This example shows how to search 9 crystals that contain oxygen for a minimum direct gap of 3.92 eV, to within 0.10 eV, by calculating the minimum direct gap of one candidate at a time with OFR2 in VASP 6.6.1. Note for beginners: the structures were not relaxed with the same method. That step was done beforehand with r2SCAN. The following table gives the mean atomic mass of each candidate. These values are already known.

| candidate | structure | mean atomic mass (u) |
|---|---|---|
| Ca2LaTaO6 | C2/m | 49.60 |
| NbGaO4 | C2/m | 37.77 |
| MgZn2O3 | P3m1 | 33.84 |
| VGaO4 | C2/m | 30.78 |
| Ge4PbO9 | C2 | 45.84 |
| TaGaO4 | C2/m | 52.44 |
| GaSbO4 | C2/m | 42.58 |
| RbReO4 | I4_1/a | 55.95 |
| ZnGa2O4 | spinel | 38.40 |

Earlier results for crystals that contain oxygen show that those with a higher mean atomic mass mostly have a larger minimum direct gap. We use this to guide our choice.

Our first calculation is for ZnGa2O4, and it gives 2.77 eV. The result is below the target, so the next candidate should have a higher mean atomic mass. We choose Ge4PbO9, with 45.84 u, and get 3.95 eV. This lies within the tolerance, so we have found our crystal after two runs.